This brief searches 11 crystals of space group P3m1 for a formation energy of -0.1099 eV/atom within 0.0200 eV/atom. Candidates are calculated one by one with PBEsol+D3(BJ) in SIESTA. Below is the volume per atom of each candidate, taken from earlier calculations.

| candidate | volume per atom (Å³) |
|---|---|
| MgZnO2 | 11.68 |
| Ga3P2N | 17.00 |
| CdPbTe2 | 38.52 |
| In3P2N | 21.77 |
| Zn3HgTe2Se2 | 26.65 |
| AlIn2As3 | 26.08 |
| AlIn5N6 | 14.63 |
| Cd2SeS | 25.86 |
| Al3P2N | 16.65 |
| Zn3TeS2 | 21.74 |
| Zn2HgTe2Se | 27.70 |

Earlier results for crystals of space group P3m1 show that those with a larger volume per atom mostly have a higher formation energy, which guides the choice. Starting with Zn3TeS2, the calculated formation energy is -0.5481 eV/atom. Too low, so the search moves to a larger volume per atom and takes Zn2HgTe2Se, with 27.70 Å³. The result is -0.1812 eV/atom. As the value is below the target, CdPbTe2 is chosen next for its larger volume per atom of 38.52 Å³. It yields -0.0748 eV/atom. Search closed without a match. On the results so far and the rule guiding the search, the wanted crystal should have a volume per atom between 27.70 Å³ and 38.52 Å³, but none of the untried candidates falls within that range. The nearest result was that of CdPbTe2, at -0.0748 eV/atom.